### Selecting among crystals that contain sulfur by band gap

This search covered 12 crystals that contain sulfur and sought a band gap of 2.521 eV, within 0.080 eV. Each candidate was calculated individually with HSE06@PBE using GPAW 26.7.0. Prior to these calculations, the structures were relaxed with PBEsol. The mean atomic mass, already known for every candidate, is listed in the following table.

```
candidate	mean atomic mass (u)
YTaS4 (P2/c)	66.35
GaCd2AgS4 (Pmn2_1)	66.33
MgHgS2 (P6_3mc)	72.25
Zn2Cd4TeS5 (C2)	72.36
RbLuS2 (R-3m)	81.14
Cd4Hg2SeS5 (P3m1)	90.84
HgPb2S3 (P3m1)	118.53
Rb2KNaS6 (Cm)	42.54
BaNa4S2Br2 (P4/mmm)	50.36
Zn2SeS (Ima2)	60.45
Lu2HgS4 (spinel)	96.97
CaLiAgS2 (I-4m2)	43.80
```

The selection relied on a trend observed earlier for crystals that contain sulfur: where the mean atomic mass was higher, the band gap was mostly smaller.

For BaNa4S2Br2, calculated first, the band gap came out as 3.149 eV. As the result was too high, MgHgS2 followed, with a higher mean atomic mass of 72.25 u. It gave 1.719 eV. A linear estimate based on the last two results gave a mean atomic mass of about 59.97 u. The candidate Zn2SeS, with 60.45 u, was closest and resulted in 2.683 eV. From a straight line through the two latest results, the target was expected near a mean atomic mass of 62.43 u. We therefore calculated GaCd2AgS4, with 66.33 u, and obtained 2.178 eV. The interval from 60.45 u to 66.33 u in mean atomic mass was indicated by the results and the search rule as the location of the wanted crystal. No untried candidate lay within it, so the search was closed. The closest computed value was that of Zn2SeS, 2.683 eV.